**Effect of biaxial strain in the (001) plane on the maximum atomic spin moment of Fe3Ni5Pt2 (C2/m)**

The aim is to find the biaxial strain in the (001) plane at which the maximum atomic spin moment of Fe3Ni5Pt2 (C2/m) reaches 2.82 μB, within 0.01 μB. This is determined by calculations with LDA in SIESTA. The crystal structures were relaxed beforehand with PBE, a different method from the one used for these values. No settings other than 0, +1.5, +3 and +4.5 % are accessible to calculation.

The search begins at 0 %, where the result is 2.78 μB.

The value from the first run was too low, and that run already used an extreme setting. So the search can only go one way. +1.5 % comes next and gives 2.82 μB. As this is within the tolerance of the target value, no further runs were made. The search required two runs.